Here the question is which of 15 crystals that contain tantalum gives a mean nearest-neighbour distance of 2.178 Å. A deviation of 0.030 Å is allowed. The mean nearest-neighbour distance is calculated candidate by candidate, using PBEsol in VASP. The table below shows the known mean atomic mass of each candidate.

```
candidate          mean atomic mass (u)
TaMoSi2 (R-3m)                    83.27
TaAlN2O (C2/m)                    50.39
TiTaNb2Co8 (P3m1)                 73.84
TaAu (P4/mmm)                    188.96
TaNbAg2O6 (R-3)                   58.56
TaPtSi2 (Pmn2_1)                 108.05
TaCuSe3 (Amm2)                    96.28
TiTaSi4 (Amm2)                    56.86
TiTaNbN3 (I4mm)                   60.62
TaW2Si4Ge2 (Cm)                   89.58
TaNbAg2 (P4/mmm)                 122.40
TaSi2BiO8 (I-4m2)                 47.84
Ti3TaC4 (Pm-3m)                   46.57
TaSn2BiO6 (Fm-3m)                 72.33
ZrHfTaN3 (Imm2)                   82.11
```

Earlier results cover crystals that contain tantalum. In them, the mean nearest-neighbour distance is mostly larger where the mean atomic mass is higher. This helps decide which candidate to try.

1. First comes TiTaNb2Co8. Its result is 2.456 Å.
2. Too high. The next candidate needs a lower mean atomic mass. That is TaSi2BiO8, at 47.84 u. Its result is 1.738 Å.
3. A straight line through the last two results puts the target at a mean atomic mass of about 63.77 u. Among the crystals left, TiTaNbN3 comes nearest, at 60.62 u. It gives 2.123 Å.
4. This lies below the target. A higher mean atomic mass should help. TaSn2BiO6 is taken next, with a mean atomic mass of 72.33 u. The result is 2.207 Å.

That is close enough to 2.178 Å. So this crystal is the answer. It took four runs.